## Target mean nearest-neighbour distance for InCuCl4 (P2/m): search over pressure

The pressure is sought at which InCuCl4 (P2/m) has a mean nearest-neighbour distance of 2.5278 Å, to within 0.0040 Å. The mean nearest-neighbour distance is calculated with PBE+D3(BJ) using Quantum ESPRESSO. Calculations are available only at the following settings: 0, 2, 4 and 8 GPa.

Run 1 is made at 4 GPa and gives 2.4776 Å. It is known that pressure usually brings the atoms closer together. As the value was too low, the search moved to 2 GPa, and the result was 2.4973 Å. A linear estimate based on the last two runs points to about −1.1 GPa, and the nearest available setting, 0 GPa, yields 2.5274 Å. The deviation from the target is within the tolerance. The search therefore ends.

Table of all runs, listed in the order in which they were carried out:

| pressure (GPa) | mean nearest-neighbour distance (Å) |
|---|---|
| 4 | 2.4776 |
| 2 | 2.4973 |
| 0 | 2.5274 |